# Worked example: tuning the volume per atom of Ta (bcc) through the pressure

Problem: at which pressure does the volume per atom of Ta (bcc) reach 17.05 Å³, within 0.06 Å³? We answer this with PBE calculations in GPAW 26.7.0. Calculations are available only at the following settings: 0, 4, 8, 12 and 16 GPa.

We begin at 0 GPa and obtain 18.33 Å³. Physics tells us that pressure lowers the volume per atom. With the current value too high, the search moves to 4 GPa, which gives 17.97 Å³.

From a linear estimate based on the last two results, the target lies near 14.2 GPa. At 16 GPa, the closest setting, the result is 17.04 Å³. That value lies close enough to the target of 17.05 Å³, and the search stops after three runs.

Each run described so far appears in the following table, in order of execution.

```
pressure (GPa),volume per atom (Å³)
0,18.33
4,17.97
16,17.04
```